Find the biaxial strain in the (001) plane at which Rb2Ca2SbAs (P4mm) has a volume per atom of 36.91 Å³, within 0.03 Å³. The runs use PBEsol in GPAW 26.7.0. The search is restricted to 0, +0.5, +1 and +1.5 %, since no other settings can be run.

Start at +0.5 %: the result is 37.10 Å³.
Because stretching a crystal usually gives it more volume, a result that is too high calls for 0 % next. It gives 36.90 Å³.
This lies within the tolerance, so the search ends after two runs.